Which of 8 crystals of three elements has a Young's modulus of 259.4 GPa, within 8.0 GPa? The Young's modulus is calculated with PET-OMat-S in UPET, one candidate at a time.

Earlier calculations give the volume per atom of all candidates. They are collected in the following table.

| candidate | volume per atom (Å³) |
|---|---|
| Ti4Si3Ge (P2/m) | 15.112 |
| Co2Cu2Ag (R3m) | 12.748 |
| WSi4C5 (R3m) | 10.979 |
| CoNiB (Fmmm) | 8.647 |
| Co2AgSn (Heusler) | 14.487 |
| PdPtSi2 (Cc) | 15.204 |
| Co2NiTe4 (spinel) | 21.209 |
| CaZrCo10 (P6/mmm) | 13.387 |

Earlier results for crystals of three elements show that those with a larger volume per atom mostly have a lower Young's modulus. This trend, which holds for crystals of three elements, was used to guide the choice.

The search begins with WSi4C5, which gives 327.0 GPa. To bring the value down, Co2AgSn is calculated (volume per atom 14.487 Å³, larger): 125.9 GPa. The target corresponds, by a straight line through the two latest results, to a volume per atom of about 12.158 Å³. Co2Cu2Ag is closest at 12.748 Å³. It gives 137.0 GPa. The search was concluded with no match found. A volume per atom between 10.979 Å³ and 12.748 Å³ is expected for the wanted crystal, based on the results obtained and the rule followed, and the untried candidates were checked against that range without success. Nearest result: WSi4C5, 327.0 GPa.